For ZnSe (zinc blende), the pressure is sought at which the volume per atom equals 19.1 Å³, with a tolerance of 0.3 Å³. The values are obtained from calculations with PBEsol in the unnamed code. Results can be obtained at -2, -1, 0, 0.9, 2.1, 4.5, 9, 15, 22.5 and 30 GPa, and at no other settings.

An initial calculation at 0 GPa yields 22.4 Å³.

The result so far is too high. The relation that pressure lowers the volume per atom determines the side on which the search continues, and the calculation at 15 GPa yields 19.0 Å³.

This value lies within the tolerance, and the search concludes.